At which biaxial strain in the (0001) plane does the maximum zone-centre phonon frequency without LO shift of LiCuS (P6_3/mmc) reach 342.49 cm⁻¹, within 0.50 cm⁻¹? We answered this with calculations using PBE in VASP. Calculations are available only at 0, +1, +2 and +3 %, so the answer is limited to these settings.

We started at 0 %, which gives 352.76 cm⁻¹. With the first run at an extreme setting giving too high a value, there was only one way to go, and +2 % was run next, giving 346.45 cm⁻¹.

A straight line through the last two runs reaches the target at about +3.3 %. The nearest available setting is +3 %, which gives 342.46 cm⁻¹. This lies within the tolerance around the target of 342.49 cm⁻¹, so the search ends after three runs.